How the strain along [0001] under uniaxial stress sets the elastic constant C33 of AlBAsN (R3m)

To find the strain along [0001] under uniaxial stress for which the elastic constant C33 of AlBAsN (R3m) equals 382.65 GPa within 2.00 GPa, we run a series of PBEsol calculations in Quantum ESPRESSO. The choice is restricted to the settings -3, -2, -1 and 0 %, since runs are possible at these values only.

We start at 0 %, which gives 351.14 GPa. Next came −1 %, which gave 363.24 GPa. It was chosen because the first run, made at the outermost setting, had produced a value that was too low, leaving only the settings on one side.

From a linear estimate based on the last two runs, the target lies at about −2.6 %. Running at −3 %, the nearest available setting, yields 381.49 GPa. This is close enough to the target of 382.65 GPa, within the tolerance, and the search ends after three runs.